This search covers 8 point defects in crystals that contain selenium. The aim is a change in volume per atom of -2.6 %, within 0.1 %, calculated with CHGNet 0.3.0+D3(BJ) in the chgnet package, one crystal after another.

The table lists the distance to the site's neighbours of every candidate, taken from earlier calculations.

```
candidate  crystal structure                                            defect  mean distance to neighbours (Å)
Bi2Se3                  R-3m  16.7% Cl, −1% biaxial strain in the (0001) plane                             2.85
Gd2SeO2                P-3m1                                           8.33% F                             2.41
SiSeS                   P3m1                        Al-doped, cell of 27 atoms                             2.46
SnSeS                   C2/m                                          8.33% Nb                             2.55
Ga3InSe3S               P3m1                        Si-doped, cell of 32 atoms                             2.36
RuPSe                 P2_1/c                                            25% Te                             2.52
HfSnSe3S                P3m1                         N-doped, cell of 24 atoms                             2.15
MoSeS                    R3m  6.25% Cl, −3% biaxial strain in the (0001) plane                             2.47
```

Earlier results for point defects in crystals that contain selenium show that those with a larger distance to the site's neighbours mostly have a larger change in volume per atom. This guides the choice of candidates.

First candidate: Si-doped Ga3InSe3S. Its change in volume per atom comes out at -1.3 %.

The result lies above the target. Next is N-doped HfSnSe3S, whose distance to the site's neighbours is smaller (2.15 Å), and it yields -2.6 %.

That settles it. This crystal is the one sought, found after two runs.